Among 13 crystals of three elements, we searched for one with an effective electron mass of 2.0 mₑ, within 0.1 mₑ, calculating the effective electron mass with vdW-DF-cx in SIESTA 5.4.2 for one candidate at a time. Structural relaxation had been performed beforehand with PBE+D3(BJ). Prior calculations supplied the minimum direct gap for the candidates, which is tabulated as follows.

```
candidate         minimum direct gap (eV)
AlInSe3 (Cm)                          1.3
AlInS3 (Cm)                           1.8
ScSbI6 (R3)                           2.1
Sn5Se3S7 (Cm)                         0.9
Ga3Se3N (P-62m)                       1.6
InSbI6 (R3)                           1.6
WTeSe (P-6m2)                         0.6
SbAsI6 (R3)                           1.9
Ga3SeS2 (C2/m)                        1.3
GaInS2 (P-6m2)                        1.0
Ti2Sn3S10 (C2/m)                      0.7
YSbI6 (R3)                            2.6
In2SeS (Cm)                           0.5
```

For crystals of three elements, earlier results indicated that the effective electron mass was mostly larger when the minimum direct gap was larger. The choice of candidates followed this trend.

1. The search started with AlInS3 and obtained 0.4 mₑ.
2. Since the value fell short of the target, the next candidate was chosen with a larger minimum direct gap. The calculation for YSbI6 (2.6 eV) yielded 2.1 mₑ.

This crystal was accordingly the one sought, and no further candidates were examined after two runs.